The aim was to find, among 14 crystals of space group Cm, one whose formation energy is -1.0778 eV/atom to within 0.0200 eV/atom, calculating candidates one after another with PBE+D3(BJ) in GPAW 26.7.0. The volume per atom of every candidate is available from earlier calculations and is collected here.

| candidate | volume per atom (Å³) |
|---|---|
| Mo2TeSeS2 | 19.2 |
| Ga2SeS | 23.2 |
| Bi2Sb2Te3S3 | 28.5 |
| MoTeS | 21.0 |
| Ga5InSe4S2 | 24.4 |
| Ga6SeS5 | 22.3 |
| Sc2Bi2Te3Se3 | 28.4 |
| Sn2TeSeS2 | 25.4 |
| NbWS4 | 17.7 |
| Al2Ga3P5 | 20.5 |
| Bi2Sb2P3I3 | 30.4 |
| Ga5InTe5Se | 29.6 |
| W4Se7S | 19.5 |
| MoSnSe3S | 21.9 |

Earlier results for crystals of space group Cm show that those with a larger volume per atom mostly have a higher formation energy, which guides the choice among these candidates.

A first calculation for Ga5InTe5Se yields a formation energy of -0.3358 eV/atom.

This is too high, so we turned to a crystal with a smaller volume per atom: Mo2TeSeS2, whose volume per atom is 19.2 Å³, gives -0.7307 eV/atom.

Since the result is too high, we chose NbWS4, whose volume per atom is smaller at 17.7 Å³, and obtained -1.0747 eV/atom.

That is close enough to the target, -1.0778 eV/atom, and the search ends with this crystal after three runs.